Finding the pressure that gives Pb4TeSeS2 (Pmm2) a chosen lattice parameter c

Here the pressure serves as the setting to be tuned. The goal is a lattice parameter c of 11.494 Å for Pb4TeSeS2 (Pmm2), within 0.030 Å, as calculated with rev-vdW-DF2 in VASP 6.6.1. Each calculation must use one of the settings 0, 1, 2 and 4 GPa. Settings outside this list are not available.

The initial setting is 0 GPa. It gives 12.053 Å. The value obtained so far was too high. It is known that pressure usually shortens the lattice parameters. The next run therefore used 2 GPa, on the side this points to. It gave 11.715 Å.

A linear estimate puts the target at roughly 3.3 GPa. The nearest setting, 4 GPa, gives 11.496 Å. This result lies within the tolerance, so the search ends here.